The question addressed was at which thickness of a film with (100) faces the minimum direct gap of LiSiNO (Pca2_1) attains 4.23 eV, within 0.01 eV. It was answered by r2SCAN calculations performed with the unnamed plane-wave code. For this search, computations are limited to the settings 5.2, 7.9, 10.5 and 13.1 Å.

Initially, 5.2 Å was used, and 4.03 eV was obtained. A value below the target was obtained in the first run, which used a setting at one end of the range. The search is therefore continued on the one remaining side, with 10.5 Å. The result is 4.23 eV. The tolerance is met, and the search is concluded with two runs in total.